The minimum direct gap of crystals that contain tellurium and a search for a target value

I have 12 crystals that contain tellurium to choose from and want one with a minimum direct gap of 0.4 eV, within 0.1 eV. The minimum direct gap is calculated with PBEsol in VASP, candidate by candidate.

The following table lists the formation energy for every candidate, as known from earlier calculations.

```
candidate           formation energy (eV/atom)
Ge2TeSe (R3m)                          −0.1614
Mg2Zn3BeTe6 (P3m1)                     −0.4904
SnPb4Te5 (C2/m)                        −0.3565
ZrTeO4 (Cmmm)                          −2.1919
Sr2TeSeO6 (Pm)                         −1.9988
KAlTe2 (I4/mcm)                        −0.7573
TeSeO6 (R-3)                           −0.6281
Sr2PdTeO6 (I4/m)                       −1.8439
Pb5TeS4 (I4/m)                         −0.4818
AlInCdTe2S2 (C2)                       −0.5515
MgZnTeSe (Pmm2)                        −0.7396
Mg5TeSe4 (I4/m)                        −1.1570
```

For crystals that contain tellurium, earlier results suggest that the minimum direct gap is mostly smaller where the formation energy is higher. I let this guide the search. I begin the search with Mg5TeSe4 and obtain a minimum direct gap of 1.6 eV. Too high, so the next candidate should have a higher formation energy. I pick Ge2TeSe, with −0.1614 eV/atom, which gives 0.4 eV. This crystal meets the requirement, so no further candidates need to be checked.